The pressure is varied for Sc2GeTe3Se (Imm2). The aim is a lattice parameter a of 5.6811 Å, with a tolerance of 0.0020 Å. UPET computes each run with PET-OMAD-S. The available settings are 0, 0.5, 1 and 1.5 GPa. No others can be used.

First run: at 0 GPa, the value is 5.6959 Å.

The value so far is too high. We know that pressure usually shortens the lattice parameters. The next setting is therefore 0.5 GPa. It gives 5.6806 Å. The result is close enough to 5.6811 Å. No further run is needed.